This search runs through 9 crystals of four elements one by one. It stops at an effective electron mass of 1.53 mₑ, within 0.06 mₑ. All calculations use optB88-vdW in SIESTA 5.4.2. These calculations start from structures relaxed with r2SCAN.

The table lists the band gap for each candidate. The values come from earlier calculations.

| candidate | band gap (eV) |
|---|---|
| Na4PC4N3 (Fmm2) | 3.24 |
| Ba3ZrTi2O9 (P4/mmm) | 1.78 |
| Si2GeSn3O12 (P2) | 2.53 |
| Y2ScIn5N8 (Pm) | 0.78 |
| Y2Sc3In3N8 (Pm) | 0.90 |
| TiSi2GeO8 (P3) | 4.28 |
| ZrSi2GeO8 (P3) | 4.80 |
| TiSiSn2O8 (P3m1) | 2.89 |
| Cd3TeSeS (Imm2) | 0.51 |

The choice is guided by earlier results for crystals of four elements. There, a larger band gap usually means a larger effective electron mass. Si2GeSn3O12 is calculated first. It gives 0.50 mₑ. This undershoots. The search turns to TiSi2GeO8, whose band gap is larger at 4.28 eV. The result is 3.06 mₑ. A straight line through the last two results points to a band gap of roughly 3.23 eV. Among those left, Na4PC4N3 is nearest with 3.24 eV. Its result is 1.56 mₑ. This is the crystal that was looked for. The search took three runs.